**Screening of crystals that contain silicon for a target effective hole mass**

We sought, among 11 crystals that contain silicon, a crystal with an effective hole mass of 1.08 mₑ, within 0.06 mₑ. The effective hole mass was calculated for one candidate at a time with PBE in CP2K. All calculations used structures that had been relaxed beforehand with PBEsol. The following table lists, for each candidate, the band gap established in earlier calculations.

| candidate | structure | band gap (eV) |
|---|---|---|
| Si6GeC7 | R3m | 1.77 |
| TiSiGeSnO8 | Imm2 | 1.80 |
| Si4GePbN8 | Pm | 1.76 |
| SnSiO4 | C2/m | 2.11 |
| ZrHf2Si3N8 | P1 | 2.70 |
| Si3Ge | Pmm2 | 0.47 |
| HfTiSi2O8 | Imm2 | 1.83 |
| HfSiC2 | P6_3mc | 1.07 |
| ZrSi2O6 | C2 | 5.34 |
| ZrSiGe2O6 | Pmm2 | 1.73 |
| Si2GeSnO8 | P3m1 | 2.44 |

Earlier results for crystals that contain silicon show that those with a larger band gap mostly have a larger effective hole mass, and this trend was used to guide the choice of candidates. The calculation for TiSiGeSnO8, the first candidate, gives 1.65 mₑ. Since the result is too high, a candidate with a smaller band gap was selected, namely HfSiC2 (1.07 eV), which gives 1.21 mₑ. Joining the last two points by a straight line suggests a band gap of roughly 0.85 eV. We therefore calculated Si3Ge (0.47 eV), the closest of those left, obtaining 0.19 mₑ. After three runs, the search was stopped without a match. On the basis of the results obtained and the rule used to guide the search, the crystal sought should have a band gap between 0.47 eV and 1.07 eV, but none of the untried candidates falls within this range. The closest value found was that of HfSiC2, at 1.21 mₑ.